### Search among crystals that contain aluminium for a target shear modulus

Among 11 crystals that contain aluminium, a crystal with a shear modulus of 101.5 GPa, within 2.0 GPa, is sought. Calculations with PET-OMAD-S in UPET are carried out for one candidate after another. For each candidate, the volume per atom had already been calculated. These values are collected in the table below.

```
candidate	structure	volume per atom (Å³)
Al4Ga4SbAs7	Pm	23.49
ScAlInN3	Cc	13.15
Al2InP3	P3m1	22.02
Al3GaIn5Sb3As6	P31m	27.75
Al3Ga2Sb2As3	Cm	25.16
Al4Sb3P	P-43m	26.68
AlGa2Sb3	P3m1	28.70
Al4InSb5	R3m	30.15
TaNb2Al2W3	C2	16.06
Sc2AlGa	P4/mmm	18.40
YAlInN3	C2/m	11.95
```

In the earlier results for crystals that contain aluminium, the shear modulus was mostly lower for crystals whose volume per atom is larger. This trend guided the order in which candidates were examined.

1. First, Al4Ga4SbAs7 is calculated, giving a shear modulus of 35.8 GPa.
2. With the result too low, YAlInN3 is taken next, as its volume per atom of 11.95 Å³ is smaller. It gives 101.5 GPa.

The target 101.5 GPa is thereby met, so this crystal was taken as the one looked for.